Using WC in SIESTA, we looked for the strain along [100] under uniaxial stress at which the band gap of Ta2O5 (Pmmn) comes to 1.97 eV, allowing a deviation of 0.01 eV. Before the calculations, the structures were relaxed with a different method, PBEsol. Calculations are available only at -1, -0.5, 0, +0.5 and +1 %, so the answer is limited to these settings.

Starting at 0 %, we obtain 2.02 eV. This is too high, and since one run does not show which way to go, we made a second run at -0.5 %, which gives 2.05 eV.

A linear estimate from the last two runs points to about +0.83 %. We used +1 %, as near to this as possible, and found 1.98 eV. This lies within the tolerance around the target of 1.97 eV, so the search ends after three runs.